### The maximum zone-centre phonon frequency without LO shift of crystals that contain silicon and the search for a wanted value

Among 11 crystals that contain silicon, the task is to identify a crystal whose maximum zone-centre phonon frequency without LO shift equals 559.2 cm⁻¹ within 10.0 cm⁻¹. Each candidate in turn is calculated with r2SCAN in VASP.

The mean nearest-neighbour distance of each candidate, known from earlier calculations, is listed in the table below.

| candidate | mean nearest-neighbour distance (Å) |
|---|---|
| Si3As4 (P-43m) | 2.398 |
| SiO2 (P3_221) | 1.612 |
| Si5C3 (P-43m) | 1.990 |
| ThFe2Si2 (I4/mmm) | 2.444 |
| FeSi2 (P4/mmm) | 2.338 |
| SiSn (Pmma) | 2.524 |
| Si7Ge (I-42m) | 2.360 |
| LaIrSi3 (I4mm) | 2.542 |
| IrSi (P2_13) | 2.469 |
| Si2Pb (I-4m2) | 2.533 |
| MgSiP2 (P3m1) | 2.269 |

Earlier results suggest a useful rule for crystals that contain silicon: where the mean nearest-neighbour distance is larger, the maximum zone-centre phonon frequency without LO shift is mostly lower. The search followed this rule in choosing candidates.

For ThFe2Si2, the first candidate, the maximum zone-centre phonon frequency without LO shift is 424.4 cm⁻¹. The value falls short of the target, and the search therefore moves to a smaller mean nearest-neighbour distance. For MgSiP2, with a mean nearest-neighbour distance of 2.269 Å, the result is 573.4 cm⁻¹. By a linear estimate from the last two runs, the target lies at a mean nearest-neighbour distance of about 2.286 Å. The calculation for the nearest remaining candidate, FeSi2 with 2.338 Å, gives 561.5 cm⁻¹. This value meets the target within the tolerance, so this crystal is the one being looked for.